The maximum zone-centre phonon frequency without LO shift across crystals of two elements and the search for a target value

We search 10 crystals of two elements for one with a maximum zone-centre phonon frequency without LO shift of 179.8 cm⁻¹ to within 20.0 cm⁻¹. Candidates are calculated one after another using PET-OMat-S in UPET. The mean nearest-neighbour distance of each candidate is known from earlier calculations and is listed in the following table.

```
candidate         mean nearest-neighbour distance (Å)
CsBr (CsCl type)                                 3.81
Cu3Ir (Cmmm)                                     2.51
PdO (P4_2/mmc)                                   2.05
LiCl (wurtzite)                                  2.38
CoSi (Pmmn)                                      2.34
CoCu (P4/nmm)                                    2.47
Ti2C (R-3m)                                      2.11
W4N3 (I4/mmm)                                    2.14
Fe3Pd (P-6m2)                                    2.44
OsS2 (Pa-3)                                      2.31
```

For crystals of two elements, earlier results indicate that the maximum zone-centre phonon frequency without LO shift is mostly lower when the mean nearest-neighbour distance is larger. The search makes use of this.

Starting with Fe3Pd, we obtain a maximum zone-centre phonon frequency without LO shift of 277.9 cm⁻¹.

This is too high, so a crystal with a larger mean nearest-neighbour distance comes next: CoCu, whose mean nearest-neighbour distance is 2.47 Å. It gives 273.9 cm⁻¹.

Because this is too high, the search moves to Cu3Ir, a crystal with a larger mean nearest-neighbour distance of 2.51 Å. Its result is 243.5 cm⁻¹.

The value exceeds the target, so we turn to a larger mean nearest-neighbour distance and calculate CsBr (3.81 Å), which yields 54.4 cm⁻¹.

For the wanted crystal, the guiding rule and the computed results point to a mean nearest-neighbour distance in the range from 2.51 Å to 3.81 Å. None of the candidates not yet tried lies within that range, and so the search stops after the four runs. The nearest value we obtained was 243.5 cm⁻¹, for Cu3Ir.